# Finding the strain along [0001] under uniaxial stress that gives MoSiC2 (P3m1) a chosen mean nearest-neighbour distance

For MoSiC2 (P3m1), we want to find the strain along [0001] under uniaxial stress at which the mean nearest-neighbour distance comes to 1.9334 Å, within 0.0008 Å. We answer this with calculations using PET-OMat-S in UPET. We cannot choose any setting we like here. The only ones we can run are -1.5, 0, +1.5 and +3 %.

We begin at 0 %. This first run gives 1.9307 Å.

The value so far is too low. We know that stretching a crystal usually moves its atoms apart, so the next setting should lie on the side this points to. We try +1.5 %, which gives 1.9330 Å. Because this is within the tolerance, the search is finished after two runs.